# Identifying, among crystals of space group R3m, a crystal of given maximum zone-centre phonon frequency without LO shift

The task is to find which of 10 crystals of space group R3m has a maximum zone-centre phonon frequency without LO shift of 671.7 cm⁻¹, within 10.0 cm⁻¹. The maximum zone-centre phonon frequency without LO shift is calculated for one candidate at a time with MACE-MPA-0 in MACE 0.3.16.

For each candidate, the bulk modulus from earlier calculations is given in the following table.

```
candidate    bulk modulus (GPa)
Si2GeSn2                  55.87
MgScGa3CdO8              151.19
Mg3Cu4O7                 121.08
CaZrPI                    42.87
Fe2NiPt                  171.28
HfTa2MoC4                344.07
MgCu4S5                   66.64
Ca2MgZn2O5                89.84
In2Cd3O6                 112.90
ScZn3InO6                129.37
```

Within crystals of space group R3m, earlier results associate a higher bulk modulus mostly with a higher maximum zone-centre phonon frequency without LO shift, which guides the choice. For the first candidate, Mg3Cu4O7, the maximum zone-centre phonon frequency without LO shift comes out as 553.3 cm⁻¹. With the value too low, the next choice is Fe2NiPt, whose bulk modulus of 171.28 GPa is higher. The calculation gives 240.8 cm⁻¹. The result for Fe2NiPt moved away from the target, contrary to the rule of thumb, so the bulk modulus alone does not determine the outcome. The search continues. Since the value falls short of the target, the search moves to a higher bulk modulus and takes HfTa2MoC4 (344.07 GPa). Its result is 671.6 cm⁻¹. The result agrees with the target of 671.7 cm⁻¹ within the tolerance, and this crystal is therefore the one that was sought.